Finding the strain along [001] under uniaxial stress that gives CsCdF3 (cubic perovskite) a chosen band gap

At which strain along [001] under uniaxial stress does CsCdF3 (cubic perovskite) have a band gap of 5.25 eV, within 0.01 eV? Calculations with HSE06@PBE in GPAW 26.7.0 provide the answer. The geometries entering these calculations come from an earlier relaxation with r2SCAN. It is worth keeping in mind that the runs are limited to a fixed set of settings, namely 0, +1.2, +2.4 and +3.6 %.

The first run, at 0 %, gives 5.31 eV. Since the first run, made at the end of the range, gave a value that was too high, every setting that could lower it lies on the same side. We take +2.4 % next and find 5.22 eV. A linear estimate based on the last two runs places the target at roughly +1.6 %. At +1.2 %, the closest setting we can use, the result is 5.27 eV. Since +1.2 % and +2.4 % are adjacent settings and the target of 5.25 eV lies between their results, the search cannot be refined any further. Neither result is within the tolerance. We report +1.2 % as the closer one, with 5.27 eV. Drawing a straight line between the two results, the target would be reached at about +1.7 %.